Using HSE06@PBE in GPAW, we search for the thickness of a film with (110) faces at which the ionisation energy of AlAs (zinc blende) equals 6.063 eV to within 0.020 eV. Before these calculations were made, the crystal structures had been relaxed with a different method, PBE. Here the choice is limited: a run can be performed at 4.1, 10.1, 16.2 and 22.3 Å, and at no other setting.

The first run, at 22.3 Å, gives 5.728 eV. A value that is too low at an end of the range tells us which way to go, since settings exist on one side only. The next step is 16.2 Å, and this run gives 5.729 eV. We are moving in the right direction but have not gone far enough. Continuing to 10.1 Å, we obtain 5.732 eV. The last step went in the right direction but not far enough, so we move further on, to 4.1 Å. It gives 6.068 eV. That falls within the tolerance, so no further runs are needed, and the search is complete after four runs.